This section searches 14 crystals that contain lithium for a minimum direct gap of 3.6 eV within 0.2 eV. Each candidate is calculated in turn with LDA in GPAW 26.7.0. A relaxation with PBEsol provides the crystal structures used here.

The table below lists the known mean atomic mass of every candidate.

| candidate | structure | mean atomic mass (u) |
|---|---|---|
| KLiTaNbS6 | R3 | 51 |
| LiGaSiO4 | C2/m | 24 |
| NaLi3H8N4 | I-4 | 7 |
| RbLiMgF4 | P4/mmm | 28 |
| LiBeP | P4/nmm | 16 |
| LiLaTi2O6 | Amm2 | 34 |
| Li3NbO8 | I-42m | 20 |
| LiCdP | half-Heusler | 50 |
| LiBO2 | P2_1/c | 12 |
| Li4GeO4 | P-1 | 18 |
| Li2ZrN2 | P-3m1 | 27 |
| KLiNb2Se4 | P-3m1 | 68 |
| LiGaO2 | P4_12_12 | 27 |
| CaLiAlF6 | P312 | 21 |

Among crystals that contain lithium, a higher mean atomic mass mostly goes with a smaller minimum direct gap, according to earlier results. The search uses this to pick the next candidate.

Our first calculation, for LiCdP, gives a minimum direct gap of 0.6 eV.

The value falls short of the target, so we move to LiGaSiO4, whose mean atomic mass of 24 u is lower. It gives 3.5 eV.

This crystal meets the target of 3.6 eV, and the search stops.